# Setting the mean nearest-neighbour distance of GaIn3Se4 (single layer) with the strain along the line at right angles to a shortest lattice vector under uniaxial stress: a worked example

We want the mean nearest-neighbour distance of GaIn3Se4 (single layer) to equal 2.625 Å, within 0.001 Å. The setting we vary is the strain along the line at right angles to a shortest lattice vector under uniaxial stress. Each run is a PBE calculation in GPAW. Only the following settings can be chosen for a run: 0, +1.2, +2.4 and +4.8 %.

Let us start with +1.2 %. The result is 2.612 Å. The current value is too low. Here the physics helps, since stretching a crystal usually moves its atoms apart. The next setting is therefore +4.8 %. It gives 2.625 Å. This result is within the tolerance. No more runs are needed.